Which biaxial strain in the (100) plane gives In2SiGeO7 (Cm) an in-plane stress of 1.281 GPa? A result within 0.300 GPa counts as a hit. Runs are made with PBE in the unnamed code. Settings in between cannot be run. The allowed settings are -1.5, -0.75, +0.75 and +1.5 %.

At -1.5 %, the first run gives -2.941 GPa. So far the result is too low. Since more stretching needs more tensile stress, we move to +0.75 %. The result is 1.399 GPa. The tolerance is met. The search took two runs in total. By interpolation between the runs, the value 1.281 GPa lies at about +0.689 %.